Finding the biaxial strain in the (001) plane that gives PbF2 (Pnma) a chosen effective hole mass

The aim is to find the biaxial strain in the (001) plane at which PbF2 (Pnma) has an effective hole mass of 1.802 mₑ, within 0.020 mₑ. Each run is a vdW-DF-cx calculation in SIESTA 5.4.2. Runs can only be done at 0, +1.2, +2.4 and +3.6 %.

A first run at +3.6 % gives 1.944 mₑ. An end setting was tried first, and the value it gave lies above the target. The remaining candidates are therefore all on one side. +1.2 % is next and yields 1.681 mₑ.

A linear estimate from the last two runs points to about +2.3 %. The closest setting on offer is +2.4 %. It gives 1.808 mₑ. This result is close enough to the target, so no further run is needed.